# A target maximum zone-centre phonon frequency without LO shift and where to find it among crystals of four elements

Here 14 crystals of four elements are checked one at a time for a maximum zone-centre phonon frequency without LO shift of 187.39 cm⁻¹, to within 20.00 cm⁻¹, using PET-OMat-S in UPET. The table below gives the mean atomic mass of each candidate, which is known beforehand.

```
candidate	mean atomic mass (u)
AlIrWMo (Pmmm)	124.7
Al4Ga3BN8 (Pm)	27.5
Ta2NbV2C5 (Immm)	61.7
Al3CuAs2Se2 (P-4m2)	56.5
CaCoNiAs2 (I-4m2)	61.5
In8Co2AgAu (P422)	111.8
Hg2SnTe2Se (P-3m1)	142.3
Ta2CrWN2 (P4mm)	104.3
Nb8AlNi2Si (P422)	76.3
ZrVCo4Si4 (C2/m)	49.0
HfW3C2N2 (Pmm2)	97.8
BaZn4Pb7S12 (Pm)	93.1
ZrFe3Mo3Sn6 (Cmm2)	96.8
Zn4Cd4Te7Se (P3m1)	105.2
```

In earlier results for crystals of four elements, the maximum zone-centre phonon frequency without LO shift was mostly lower where the mean atomic mass was higher. This helps decide which candidate to try.

1. Candidate one is Al3CuAs2Se2, which gives 385.71 cm⁻¹.
2. The result is too high. We move to Nb8AlNi2Si, whose mean atomic mass is higher at 76.3 u, and get 461.99 cm⁻¹.
3. The result for Nb8AlNi2Si moved away from the target, against the rule of thumb. So the mean atomic mass is not all that counts. Since the result is too high, we turn to In8Co2AgAu, which has a higher mean atomic mass (111.8 u). It gives 177.53 cm⁻¹.

Found it after three runs. The search ends.